Among 13 lead-doped crystals, we want the one that reaches a substitution energy of 1.48 eV, within 0.20 eV. We compute the substitution energy with r2SCAN in VASP, one crystal after another.

From earlier calculations we already have the distance to the site's neighbours of each candidate, and we put them in a table.

```
candidate  crystal structure                      defect  mean distance to neighbours (Å)
GaIn3As4                 R3m  Pb-doped, cell of 32 atoms                           2.7806
Rh                       fcc  Pb-doped, cell of 27 atoms                           2.7584
Ti3Sn               P6_3/mmc  Pb-doped, cell of 24 atoms                           2.9732
Al2In3P5                 R3m  Pb-doped, cell of 30 atoms                           2.7453
KNa2BN2               I4/mmm  Pb-doped, cell of 30 atoms                           2.7057
GaInN2                 I-42d  Pb-doped, cell of 32 atoms                           2.2142
AlGaInAs3                 Pm  Pb-doped, cell of 24 atoms                           2.7622
Sr2SnS4                 Ama2  Pb-doped, cell of 28 atoms                           2.5020
ScTiN2                P4/mmm  Pb-doped, cell of 32 atoms                           2.2596
InPt7                  Fm-3m  Pb-doped, cell of 32 atoms                           2.8589
Lu3GaO6                  R-3  Pb-doped, cell of 40 atoms                           2.2745
MnGa2S4                  I-4  Pb-doped, cell of 35 atoms                           2.6680
TiAl                 WC type  Pb-doped, cell of 36 atoms                           2.9481
```

Here the distance to the site's neighbours helps us. For lead-doped crystals, earlier results show that a larger distance to the site's neighbours mostly means a lower substitution energy, so we pick candidates accordingly.

1. We try Pb-doped ScTiN2 first and find 9.18 eV.
2. Too high. We move to a larger distance to the site's neighbours and take Pb-doped Ti3Sn, whose distance to the site's neighbours is 2.9732 Å. It gives 0.83 eV.
3. We take a linear estimate through the last two results: a distance to the site's neighbours of about 2.9177 Å. The best match left is Pb-doped TiAl, at 2.9481 Å, which gives 0.81 eV.
4. For Pb-doped TiAl, the value drifts away from the target, which tells us distance to the site's neighbours is not the only thing that counts. We carry on with the search. Since we're below the target, we try Pb-doped InPt7, with its smaller distance to the site's neighbours of 2.8589 Å. It gives 1.38 eV.

Here we find it: this is the crystal we are after.